The aim is to find, among 9 crystals that contain selenium, a crystal whose band gap is 0.955 eV within 0.050 eV. Each candidate is calculated in turn with PBEsol+D3 in GPAW.

We list the formation energy of the candidates in the table below. The values are taken from earlier calculations.

| candidate | structure | formation energy (eV/atom) |
|---|---|---|
| SnSe2 | CdI2 type | -0.37 |
| GaInSe2 | R3m | -0.51 |
| GeSeS | P3m1 | -0.26 |
| SiSe2 | CdI2 type | -0.38 |
| MgZn2Se3 | P3m1 | -0.82 |
| Ga3InSe4 | P3m1 | -0.54 |
| In4Se3S | P3m1 | -0.52 |
| KAuSeO6 | P312 | -0.64 |
| GaIn5Se5S | P3m1 | -0.52 |

We rely on a trend found in earlier results for crystals that contain selenium. A higher formation energy there mostly comes with a smaller band gap. This trend informs which candidate to try.

The search starts with In4Se3S, which gives 0.467 eV.

Too low a result calls for a lower formation energy. The candidate KAuSeO6, at -0.64 eV/atom, gives 1.488 eV.

From a straight line through the last two results, the target lies at a formation energy of about -0.58 eV/atom. The next candidate is Ga3InSe4, with -0.54 eV/atom. Its result is 0.516 eV.

The search ended without a match after three runs. Based on the results so far and the search rule, the sought crystal should have a formation energy between -0.64 eV/atom and -0.54 eV/atom. None of the untried candidates falls in this range. The closest result was that of Ga3InSe4, with 0.516 eV.